Search over biaxial strain in the (001) plane for a wanted band gap of LiZrCuS3 (Cmcm)

The band gap of LiZrCuS3 (Cmcm) is to reach 0.57 eV within 0.01 eV. The biaxial strain in the (001) plane needed is found by calculations with PBEsol in CP2K. The structures used had been relaxed with PBE. The available settings are limited to 0, +0.75, +1.5 and +2.25 %.

At 0 % the value is 0.44 eV.
Since the first run, at an extreme setting, fell short, the remaining candidates all lie on one side. +1.5 % gives 0.53 eV.
The last two runs, joined by a straight line, put the target near +2.17 %. At +2.25 %, the closest setting available: 0.57 eV.
That matches 0.57 eV within tolerance, and the search stops here, after three runs.